At what share of Mo replaced by W does the lattice parameter a of Mo2Se3S (single layer) come to 3.345 Å, within 0.004 Å? To find out, calculations were run with GFN1-xTB in tblite. Calculations are available only at the settings 0, 25, 50, 75 and 100 %.

The first run, at 100 %, gives 3.270 Å. The result of the first run, made at an end of the range, is too low. Only settings on one side are left, and 50 % comes next, giving 3.297 Å.

Since the previous step was in the right direction but too short, the search goes further, to 25 %, where the result is 3.319 Å. The last run came closer but fell short, so the setting is moved further, to 0 %. This gives 3.343 Å. The result falls within the tolerance, which ends the search after four runs.

Each run mentioned above appears in the table below, listed in the order of its calculation.

| share replaced (%) | a (Å) |
|---|---|
| 100 | 3.270 |
| 50 | 3.297 |
| 25 | 3.319 |
| 0 | 3.343 |